### Crystals of space group P-6m2: a search by maximum zone-centre phonon frequency without LO shift

In this exercise I search 13 crystals of space group P-6m2 for a maximum zone-centre phonon frequency without LO shift of 472.24 cm⁻¹, within 20.00 cm⁻¹, calculating one candidate at a time with MACE-MPA-0 in MACE. For each candidate, the mean nearest-neighbour distance is known from earlier work, and I collect the values in the following table.

| candidate | mean nearest-neighbour distance (Å) |
|---|---|
| Na6CO | 2.61 |
| Ni4WMo3 | 2.63 |
| MgHfIn2O6 | 2.06 |
| LiScO2 | 2.06 |
| Ga2InCuO4 | 2.00 |
| NiAuPd2Ge2 | 2.58 |
| TaV3C4 | 2.03 |
| BaSrZr2S6 | 2.74 |
| CaPbP | 3.01 |
| InAgSn2 | 2.94 |
| CaCdAsBr | 2.79 |
| Ga2CO | 2.07 |
| La2Se2S | 2.92 |

I choose the candidates using a trend from earlier results: among crystals of space group P-6m2, the maximum zone-centre phonon frequency without LO shift is mostly lower where the mean nearest-neighbour distance is larger.

For La2Se2S, the first candidate, I get a maximum zone-centre phonon frequency without LO shift of 312.00 cm⁻¹. Too low. The next candidate should have a smaller mean nearest-neighbour distance, so I pick NiAuPd2Ge2 (2.58 Å), which gives 217.10 cm⁻¹. The rule of thumb fails for NiAuPd2Ge2, whose result moved away from the target. Clearly mean nearest-neighbour distance does not decide everything. I continue. Since the value is too low, I move to MgHfIn2O6, whose mean nearest-neighbour distance is smaller at 2.06 Å. The result is 614.55 cm⁻¹. Too high. The next candidate should have a larger mean nearest-neighbour distance, so I pick Ga2CO (2.07 Å), which gives 473.31 cm⁻¹. That fits 472.24 cm⁻¹ within the tolerance, and the search ends after four runs.